# Finding a crystal with a set Fermi velocity among crystals of space group P4mm that contain germanium

We searched 8 crystals of space group P4mm that contain germanium for one with a Fermi velocity of 5.876 ×10⁵ m/s (within 0.100 ×10⁵ m/s). Candidates were calculated one after another with PBE in GPAW. The volume per atom of each candidate was already known from earlier calculations and is listed below.

```
candidate,volume per atom (Å³)
FeCoSiGe,11.61
TiWGe2,15.80
IrRuSiGe,13.83
TiTaGe2,16.77
ZnAlGe,18.19
CoRuSiGe,12.63
TiMoGe2,15.75
CoNiSiGe,12.11
```

Earlier results had shown that, for crystals of space group P4mm that contain germanium, the volume per atom and Fermi velocity mostly rise together, a larger volume per atom going with a higher Fermi velocity. This informed the choice.

1. For IrRuSiGe, the first candidate, the result was 4.729 ×10⁵ m/s.
2. The result fell short of the target, so we went to TiMoGe2, whose volume per atom of 15.75 Å³ is larger. It gave 4.898 ×10⁵ m/s.
3. This was too low, so a crystal with a larger volume per atom came next: TiTaGe2, whose volume per atom is 16.77 Å³. It gave 5.059 ×10⁵ m/s.
4. The value was below the target. We moved to a larger volume per atom and took ZnAlGe (18.19 Å³), which gave 9.991 ×10⁵ m/s.

After four runs, the search was stopped. The earlier results and the search rule pointed to a volume per atom between 16.77 Å³ and 18.19 Å³ for a target of 5.876 ×10⁵ m/s. No untried candidate lay in that interval, and the nearest value found was 5.059 ×10⁵ m/s, for TiTaGe2.